This search covers 9 crystals of space group Amm2 that contain oxygen. The goal is an effective electron mass of 0.17 mₑ within 0.02 mₑ, and candidates are calculated one after another using SCAN in VASP 6.6.1. Previous calculations provide the band gap for every candidate:

| candidate | band gap (eV) |
|---|---|
| KScZr2O6 | 3.9 |
| MgZn3O4 | 1.7 |
| CaTiO3 | 2.6 |
| KLaTi2O6 | 2.3 |
| KLaZr2O6 | 3.8 |
| KZr2AlO6 | 3.6 |
| KLaHf2O6 | 4.1 |
| BaZr2SnO6 | 3.6 |
| MgCd3O4 | 0.7 |

We rely on a trend seen earlier for crystals of space group Amm2 that contain oxygen: where the band gap is larger, the effective electron mass is mostly larger as well. This helps decide which candidate comes next.

The first candidate is KScZr2O6, and its effective electron mass comes out at 1.63 mₑ. To bring the value down toward the target, we try a smaller band gap. MgCd3O4, at 0.7 eV, gives 0.17 mₑ. This crystal meets the target of 0.17 mₑ within the tolerance, so it is the one we were looking for, found after two runs.